This section shows how to search a set of 10 crystals of space group R3 for a minimum direct gap of 4.304 eV, within 0.200 eV. The minimum direct gap of each candidate is calculated in turn with mBJ in VASP. The crystal structures used here had previously been relaxed with PBE.

We already know the mean atomic mass of all candidates. It is listed below.

```
candidate   mean atomic mass (u)
Al3GaO6                     24.7
Ga3InO6                     42.0
ScAl2GaO6                   26.5
Mg2TiGeO6                   26.5
TaNbAg2O6                   58.6
Li2HfWS6                    56.9
Fe2SnPbO6                   53.4
LuAl2BiO6                   53.4
Y3AlO6                      39.0
HfZnCdGeO6                  52.5
```

To choose among the candidates, we can draw on earlier results for crystals of space group R3. In these, crystals with a higher mean atomic mass mostly have a smaller minimum direct gap.

A first calculation is made for LuAl2BiO6. The result is 4.037 eV.

Because this is too low, the next run is for HfZnCdGeO6, a crystal with a lower mean atomic mass (52.5 u). It yields 4.302 eV.

Its value matches the target of 4.304 eV within the tolerance, so this crystal is the one we sought.